The task is to find the share of Te replaced by Se giving GeBiSbTe4 (single layer) a lattice parameter a of 4.16 Å, to within 0.01 Å. Runs are done with PET-OMAD-S in UPET. The available settings are limited to 0, 25, 50, 75 and 100 %.

Run 1 at 25 % gives 4.20 Å.

The value is too high, but a single run cannot tell which way to move. At 50 % we get 4.16 Å. The run at 50 % gives 4.16 Å, which meets the target. The search ends after two runs.